Using the unnamed code with PBE, the volume per atom is calculated for one candidate at a time, to find which of 10 crystals of space group P4/mmm that contain molybdenum has a value of 15.70 Å³, within 0.40 Å³.

Each candidate's mean atomic mass is known in advance and appears in the table below.

```
candidate  mean atomic mass (u)
WMo3                      117.9
Mo2Ge                      88.2
TiMo3Si8                   46.7
Mo5Si2                     76.6
Mo2C3                      45.6
Be4Mo                      26.4
TiMoSi6                    39.0
W2MoC4                     73.1
MoTe2                     117.0
MoSi5                      39.4
```

Among crystals of space group P4/mmm that contain molybdenum, a higher mean atomic mass has mostly been found together with a larger volume per atom in earlier results, so this helped decide which candidate to try next.

Starting with Mo2Ge, the volume per atom comes out as 20.89 Å³. The value is too high. The next choice is therefore TiMo3Si8, which has a lower mean atomic mass of 46.7 u, and its result is 13.72 Å³. Since the result is below the target, a crystal with a higher mean atomic mass is chosen next. This is W2MoC4, whose mean atomic mass is 73.1 u, and it gives 11.25 Å³. With W2MoC4, the value moved away from the target instead of closer, which shows that the mean atomic mass does not decide everything. The search therefore continues. Since the result is below the target, a crystal with a higher mean atomic mass is chosen next. This is Mo5Si2, whose mean atomic mass is 76.6 u, and it gives 15.82 Å³. This result is close enough to the target of 15.70 Å³, so the search ends with this crystal after four runs.